Using the unnamed code with rVV10, runs at several settings were made to find the strain along [100] under uniaxial stress at which the mean nearest-neighbour distance of Mo4Se7S (Pm) is 2.5377 Å, within 0.0003 Å. Only the settings -2, -1, 0, +1 and +2 % were available for the runs.

At 0 %, the first calculation gives 2.5351 Å. It is known that stretching a crystal usually moves its atoms apart. As the current value was too low, this pointed towards +1 %, and that run returned 2.5372 Å.

The last step went in the right direction but not far enough, so the next run was made further on at +2 %, which gives 2.5379 Å. That is within the tolerance, so this run concluded the search.